# Films that contain hafnium screened for a target surface energy

We look for a crystal with a surface energy of 1.26 J/m², within 0.10 J/m², among 11 films that contain hafnium. Candidates are calculated one at a time with LDA, using GPAW 26.7.0.

For each candidate, the mean nearest-neighbour distance has been calculated before. These values are collected in the table below.

```
candidate	crystal structure	film	mean nearest-neighbour distance (Å)
HfC(110)	rock salt	4.9 Å	2.232
HfTiO4(100)	I-4m2	3.9 Å	1.879
CaHfPt2(010)	Amm2	6.8 Å	2.661
Hf2Ta3(100)	C2/m	13.8 Å	2.752
HfGe2(001)	Cmcm	9.3 Å	2.611
HfGeO4(100)	Cmmm	9.7 Å	1.894
HfTaC2(11-20)	R-3m	4.8 Å	2.160
Hf3TiO8(001)	Immm	10.0 Å	1.961
HfWO4(001)	P2_1/c	10.2 Å	1.925
SrHfN2(11-20)	R-3m	6.6 Å	2.157
Hf2Cu(110)	I4/mmm	4.4 Å	2.549
```

For films that contain hafnium, earlier results indicate that the surface energy is mostly higher where the mean nearest-neighbour distance is larger. The choice of candidates follows this trend. We start with SrHfN2(11-20), which gives 1.70 J/m². This is too high, so the next candidate has a smaller mean nearest-neighbour distance: Hf3TiO8(001), whose mean nearest-neighbour distance is 1.961 Å. It gives 1.30 J/m². That value is close enough to 1.26 J/m², so this crystal is the one sought, found after two runs.